The task is to find the strain along [11-20] under uniaxial stress at which the density of InAgO2 (R-3m) reaches 7.317 g/cm³, within 0.008 g/cm³. This is answered by calculations with PBEsol in the unnamed code. A run may be performed at each of the settings -3, -2, -1 and 0 %, but at no other setting.

The search begins at 0 %, where the result is 7.225 g/cm³. With the value too low, the choice of the next setting follows from physics: stretching a crystal usually lowers its density. The run at −1 % gives 7.260 g/cm³. Drawing a straight line through the last two points puts the target near −2.6 %. The next run is therefore made at −3 %, the nearest available setting, and gives 7.334 g/cm³. The target falls between the values obtained at −3 % and at −1 %. A run at −2 %, between these settings, gives 7.296 g/cm³. Since −3 % and −2 % are adjacent settings whose results enclose the target of 7.317 g/cm³, and neither lies within the tolerance, no suitable setting exists. The best available is −3 %, giving 7.334 g/cm³. A linear estimate between the two results puts the target at about −2.6 %.